A target band gap among crystals that contain gallium

This search asks which of 13 crystals that contain gallium reaches a band gap of 2.84 eV, within 0.10 eV. We use r2SCAN0 in VASP and calculate one candidate at a time. The structures themselves come from an earlier relaxation with PBE, not from the method used for the properties. Here are the candidates with their mean atomic mass, which is known in advance.

| candidate | mean atomic mass (u) |
|---|---|
| Al2GaSb3 (Cm) | 81.5 |
| Ga4SbAsP2 (Pmm2) | 67.2 |
| YGa2BN4 (Pm) | 36.9 |
| Al2GaSb3 (Imm2) | 81.5 |
| AlGa3Sb4 (P3m1) | 90.4 |
| GaInN2 (P3m1) | 53.1 |
| AlGaCu2O4 (P-3m1) | 36.0 |
| Al2GaN3 (P3m1) | 27.6 |
| Sc3AlGa2N6 (C2/m) | 32.1 |
| Al2Ga2Se3S3 (P1) | 52.7 |
| GaInAs2 (P3m1) | 83.6 |
| GaCuS2 (I-42d) | 49.3 |
| Ga2SbAs (P-4m2) | 84.0 |

Our choice was guided by earlier results for crystals that contain gallium, which show that those with a higher mean atomic mass mostly have a smaller band gap.

First we calculate Sc3AlGa2N6, which gives 3.59 eV. We need to bring the value down, so the next crystal should have a higher mean atomic mass. We pick GaCuS2 (49.3 u) and get 2.80 eV. This crystal fulfils the target of 2.84 eV. It is the one we were looking for, found after two runs.